### Adjusting the shear strain between [11-20] and [0001] to obtain a chosen mean nearest-neighbour distance for Sc2AlBiO6 (R3)

The aim of this part is to find the shear strain between [11-20] and [0001] at which the mean nearest-neighbour distance of Sc2AlBiO6 (R3) reaches 2.0148 Å, to within 0.0005 Å, using PBE calculations in VASP 6.6.1. Only the settings 0, +2.25, +4.5 and +6.75 % were available for the runs.

A first run was made at +2.25 % and gave 2.0181 Å. This value is higher than the target, and to find out which way to go a second run was made at 0 %, which gives 2.0211 Å. A straight line through the last two runs reaches the target at about +4.7 %, so the next run was made at the nearest available setting, +4.5 %, which gives 2.0150 Å. This is close enough to the target of 2.0148 Å, so the search ended after three runs.